For AlGa7N8 (P3m1), which biaxial strain in the (0001) plane gives a band gap of 2.009 eV? A result within 0.010 eV counts. We find out with PBEsol in VASP. Pick from -2, -1, 0, +1 and +2 %. Those are the only settings we can run.

Our first setting is 0 %. It gives 2.057 eV.
The result is too high. To see which way to go, we need a second run. At +1 % we get 2.006 eV.
That falls within the tolerance. We are done after two runs.